### Finding the share of S replaced by N that gives ScS (rock salt) the wanted mean nearest-neighbour distance

Using PBEsol in VASP 6.6.1, we look for the share of S replaced by N at which the mean nearest-neighbour distance of ScS (rock salt) equals 2.49 Å to within 0.02 Å. Keep in mind that calculations are available only at 0, 25, 50, 75 and 100 %, so the answer has to be one of these settings.

A first run at 50 % gives 2.42 Å. Too low. To learn which direction helps, we make a second run at 75 % and obtain 2.33 Å. From the last two runs, a linear estimate gives roughly 31 %. The closest available choice is 25 %, where we find 2.50 Å. That is within the tolerance, which ends the search after three runs.